Using VASP with PBEsol, 13 crystals of space group R-3m that contain tellurium are screened one at a time for a volume per atom of 23.5 Å³, within 0.7 Å³. For guidance, the table gives the already known mean atomic mass of every candidate.

```
candidate  mean atomic mass (u)
LiYTe2                     87.8
AuIrTe2                   161.1
TaVTe2                    121.8
Al4Te3                     70.1
Ge2TeS3                    61.5
Ge5Te3Se2                  90.4
BaSrTe2                   120.0
SrMgTe2                    91.8
LaCuTe2                   114.4
Pb5Te3Se2                 157.7
CsNdTe2                   133.1
Sn5Te3Se2                 113.4
Bi4Te3                    174.1
```

As earlier results for crystals of space group R-3m that contain tellurium show, a higher mean atomic mass usually means a larger volume per atom. Candidates are chosen with this in mind.

AuIrTe2 was calculated first and gives 26.7 Å³.

That is too high, so a crystal with a lower mean atomic mass is next: CsNdTe2, with a mean atomic mass of 133.1 u. It gives 40.0 Å³.

Against expectation, CsNdTe2 lands further from the target. Mean atomic mass alone does not decide the outcome, and the search goes on. With the result too high, the search moves to Ge2TeS3, whose mean atomic mass is 61.5 u, a lower value. It yields 21.2 Å³.

From the last two results, a linear estimate calls for a mean atomic mass of roughly 70.3 u. Next is Al4Te3, with 70.1 u, returning 23.8 Å³.

Since this crystal fits, the search stops after four runs.